A search over pressure for a target mean nearest-neighbour distance in GaAs (zinc blende)

At which pressure does GaAs (zinc blende) reach a mean nearest-neighbour distance of 2.4964 Å, within 0.0010 Å? We determine this by GFN1-xTB calculations with tblite. The runs can only be carried out at the following settings: 0, 0.5, 1, 1.5 and 2 GPa.

The first run, at 2 GPa, gives 2.4724 Å.

Known from physics: pressure usually brings the atoms closer together. With the current value too low, the search moves to 1 GPa and obtains 2.4858 Å.

A straight line through the two latest points gives about 0.21 GPa. We run the nearest available setting, 0 GPa, and get 2.5010 Å.

Drawing a straight line through the last two results, we expect the target near 0.30 GPa. The closest setting we can use is 0.5 GPa. It gives 2.4938 Å.

Since 0 GPa and 0.5 GPa are adjacent settings and their results lie on opposite sides of the target of 2.4964 Å, the search cannot go further. Neither is close enough. Of the two, 0.5 GPa comes nearer, giving 2.4938 Å. Drawing a straight line between the two results, the target would lie at about 0.32 GPa.